# The volume per atom of Sc4InN5 (I4/mmm) as a function of biaxial strain in the (001) plane

For Sc4InN5 (I4/mmm), we seek the biaxial strain in the (001) plane that brings the volume per atom to 11.43 Å³, allowing a deviation of 0.02 Å³. The values come from SevenNet calculations with SevenNet-l3i5+D3(BJ). Calculations are available at -0.75, 0, +0.75 and +1.5 % and at no other settings.

The first run, at 0 %, gives 11.55 Å³.

So far the result is too high. It is known that stretching a crystal usually gives it more volume, and this points the search toward -0.75 %. The value there is 11.43 Å³.

That is close enough to the target of 11.43 Å³, so no further run is needed.